Among 12 crystals that contain manganese, we look for one with an effective hole mass of 1.40 mₑ, to within 0.06 mₑ. Candidates are calculated one after another with PBE in GPAW.

Previous calculations provide the band gap of all candidates. They are collected in the following table.

\begin{tabular}{lr}
\hline
candidate & band gap (eV) \\
\hline
NaMn2InTe4 (I-42m) & 1.1 \\
Mg4MnS5 (P3m1) & 0.7 \\
MgMnSeS (Pmm2) & 0.9 \\
Mn2BiBr (P-6m2) & 0.4 \\
CaMnI2F2 (R-3m) & 1.8 \\
KMnI3 (P6\_3/mmc) & 1.7 \\
MnZn2Te3 (Imm2) & 0.5 \\
NaMn2InSe4 (I-42m) & 1.4 \\
NaMn2InS4 (I-42m) & 1.6 \\
CaMnTe2 (C2/m) & 0.6 \\
Cs2MnSnTe4 (Fddd) & 0.6 \\
Nb2MnCoSb2 (R3m) & 0.3 \\
\hline
\end{tabular}

In earlier results for crystals that contain manganese, the band gap and the effective hole mass mostly rise together: a larger band gap, a larger effective hole mass. This trend guides the search among the candidates.

We start with Cs2MnSnTe4. The result is 0.39 mₑ. Too low, so a larger band gap is chosen: NaMn2InS4, at 1.6 eV. Result: 1.76 mₑ. Fitting a straight line to the last two results gives a band gap of roughly 1.3 eV. Of those left, NaMn2InSe4 (1.4 eV) is nearest, and its value is 1.63 mₑ. From the last two results, a straight line places the target near a band gap of 1.0 eV. Nearest among those left: MgMnSeS (0.9 eV). Result: 0.46 mₑ. Since the value is below the target, we move to a larger band gap and take NaMn2InTe4, whose band gap is 1.1 eV. The result is 1.36 mₑ. The tolerance is met, and the search ends with this crystal.